Target density: candidates from crystals that contain nickel

We are looking for a crystal with a density of 7.82 g/cm³, give or take 0.20 g/cm³, among 13 crystals that contain nickel. Each candidate is calculated in turn with PBE, using GPAW.

Below, for each candidate, is its mean atomic mass, which is known beforehand.

\begin{tabular}{lr}
\hline
candidate & mean atomic mass (u) \\
\hline
Ni2SiGe (Pmn2\_1) & 55 \\
YNi5 (P6/mmm) & 64 \\
TiCoNiSi6 (P3m1) & 37 \\
Ni4BiAs3 (Pmm2) & 84 \\
RbScNiN2 (P-4m2) & 43 \\
Ni3PdGe4 (Pm) & 72 \\
Zr2InCdNi (Cmmm) & 94 \\
Al4NiRhMo2 (R-3m) & 58 \\
Fe4CoNi2 (R-3m) & 57 \\
CdNi2Ru (Heusler) & 83 \\
Mn2NiPt (I4/mmm) & 91 \\
Fe2Ni (P-3m1) & 57 \\
Ni2Pd2Si3Ge (Pm) & 61 \\
\hline
\end{tabular}

Previous results suggest that, for crystals that contain nickel, the density is mostly higher where the mean atomic mass is higher. Candidates are picked with this in mind.

Starting with Mn2NiPt: 10.84 g/cm³. Too high. Moving to a lower mean atomic mass, we try YNi5 (64 u), which gives 7.77 g/cm³. This is the crystal we were looking for, so the search stops here.